# Searching among crystals that contain cadmium for a prescribed effective electron mass

The effective electron mass is to be calculated, candidate by candidate, for 13 crystals that contain cadmium until one matches 0.406 mₑ within 0.020 mₑ. All runs use PBEsol in Quantum ESPRESSO 7.5. The crystal structures were relaxed beforehand with PBE.

Earlier calculations give the minimum direct gap of each candidate:

```
candidate,structure,minimum direct gap (eV)
MgZn5Cd2Se8,P3m1,0.748
Sc2CdS4,I-4,2.566
CdCO3,R-3c,3.455
Zn3Cd3Se5S,P3m1,0.516
Zn4CdS5,I-4m2,1.541
Zn2CdTeS2,Imm2,0.486
MgZnCdSe3,P3m1,0.832
Sc2CdO4,spinel,2.647
Be3Cd3Se5S,P3m1,0.830
MgCd3Se2S2,P3m1,0.853
MgZn5Cd2Te8,P3m1,0.785
CdF2,Pbcn,2.782
CaCdAsI,Pmm2,1.351
```

Prior data on crystals that contain cadmium link a larger minimum direct gap with a larger effective electron mass in most cases. This relation directs the search.

Starting with Sc2CdO4, we obtain an effective electron mass of 0.346 mₑ. Since the value lies below the target, we choose CdF2, a crystal with a larger minimum direct gap (2.782 eV). It returns 0.413 mₑ. The search concludes with this crystal, which matches the target.